What biaxial strain in the (001) plane brings the mean nearest-neighbour distance of NiSi (Pnma) to 2.297 Å, within 0.001 Å? This was settled by calculations with PBE, using VASP 6.6.1. Calculations are restricted to the settings -1, 0, +1 and +2 %, and no others can be run.

First, a run at 0 % was made, giving 2.289 Å.

It is known that stretching a crystal usually moves its atoms apart. With the current value too low, the search was therefore moved to +2 %, where 2.304 Å was found.

From a straight line through the last two runs, the target is expected at about +1.1 %. The closest available setting is +1 %, and it gave 2.297 Å.

The target of 2.297 Å is met within the tolerance, so no further runs were needed.